# Crystals of four elements: selection by effective electron mass

Objective: an effective electron mass of 0.353 mₑ ± 0.020 mₑ among 11 crystals of four elements. Method: MS2 in VASP, one candidate per run. Structures used here come from an earlier relaxation with PBE. Table of minimum direct gaps for all candidates, taken from earlier calculations:

| candidate | structure | minimum direct gap (eV) |
|---|---|---|
| HfTiPb2O6 | Pmm2 | 2.62 |
| Ge5Te2SeS2 | I4mm | 0.56 |
| La2ScAlO6 | P4/mmm | 3.13 |
| NaLaSO | P4/nmm | 3.59 |
| GeSnTeSe | R3m | 0.42 |
| Ge2CSO | Cc | 1.95 |
| ScGaInN3 | P3m1 | 0.88 |
| La2LuYO6 | Pm | 4.29 |
| ZnHgSiS4 | I-4 | 2.32 |
| La2YAlO6 | Pm | 3.61 |
| MgZn2CdO4 | Amm2 | 0.76 |

In earlier results for crystals of four elements, minimum direct gaps and effective electron masses mostly moved in the same direction: a larger minimum direct gap, a larger effective electron mass. This trend guides the selection here.

The first candidate is Ge5Te2SeS2. Its effective electron mass comes out as 0.213 mₑ.

The result is too low. ScGaInN3, with a larger minimum direct gap (0.88 eV), follows and gives 0.132 mₑ.

The value for ScGaInN3 went the wrong way, which shows that minimum direct gap is not all that counts. The search proceeds. Since the result is below target, Ge2CSO is chosen for its larger minimum direct gap of 1.95 eV. It gives 0.355 mₑ.

That matches the target of 0.353 mₑ, so this crystal is the one sought. The search is complete after three runs.